To find the strain along [100] under uniaxial stress that brings the density of In6Se7 (P2_1/m) to 6.279 g/cm³ (within 0.004 g/cm³), a series of PBEsol calculations was run in the unnamed code. Runs are available only at -2, -1, 0, +1 and +2 %.

Run 1 was made at +2 % and gave 6.228 g/cm³. Current result: too low. It is known that stretching a crystal usually lowers its density. That points to 0 %, which gives 6.270 g/cm³. Right direction, but short of the target. Going on to −1 % gives 6.292 g/cm³. Since the results for −1 % and 0 % enclose the target of 6.279 g/cm³ and both lie outside the tolerance, no available setting works. Of the two, 0 % is closer, giving 6.270 g/cm³. A straight line between them meets the target near −0.4 %.